Which of 16 crystals of space group Pmm2 has a density of 11.1 g/cm³, to within 0.4 g/cm³? We calculate the density with PBEsol in VASP, one candidate at a time.

As a guide, the following table lists the mean atomic mass of each candidate, which is known beforehand.

| candidate | mean atomic mass (u) |
|---|---|
| Na2TaNbO6 | 41.58 |
| Sr2ZrTiO6 | 41.03 |
| TiSnPbC | 96.45 |
| Co4Ni5Cu3 | 59.99 |
| ZrHfSiGeS2 | 72.42 |
| TaNbO5 | 50.55 |
| Fe2Ni2PdPt3 | 115.09 |
| Be2Cd4Te5Se | 98.72 |
| AlGa7Sb8 | 93.07 |
| AlBSbAs | 58.62 |
| InTlPt10AsP | 169.71 |
| NbPt2Mo | 144.75 |
| Hf2WGeO8 | 61.79 |
| ZrW3Si2Ge2 | 105.52 |
| Zr2HfTiN4 | 58.10 |
| ReWP2 | 108.00 |

The choice is guided by what earlier results show for crystals of space group Pmm2, namely that a higher mean atomic mass mostly comes with a higher density.

1. We calculate AlGa7Sb8 first and obtain 5.4 g/cm³.
2. The value is below the target, so we turn to a crystal with a higher mean atomic mass. For NbPt2Mo, at 144.75 u, the result is 15.7 g/cm³.
3. A linear estimate based on the last two results suggests a mean atomic mass of about 121.67 u. We therefore calculate Fe2Ni2PdPt3, whose mean atomic mass of 115.09 u is the nearest remaining, and find 14.6 g/cm³.
4. The result lies above the target. We therefore move to Be2Cd4Te5Se, with a lower mean atomic mass of 98.72 u, and obtain 5.7 g/cm³.
5. The linear estimate from the last two results places the target near a mean atomic mass of 108.65 u. The closest remaining candidate is ReWP2, at 108.00 u, which yields 12.7 g/cm³.
6. A straight line through the last two results puts the target at a mean atomic mass of about 105.88 u. Of the candidates left, ZrW3Si2Ge2 comes nearest (105.52 u), and it gives 11.1 g/cm³.

That matches 11.1 g/cm³ within the tolerance, so this crystal is the one sought, found after six runs.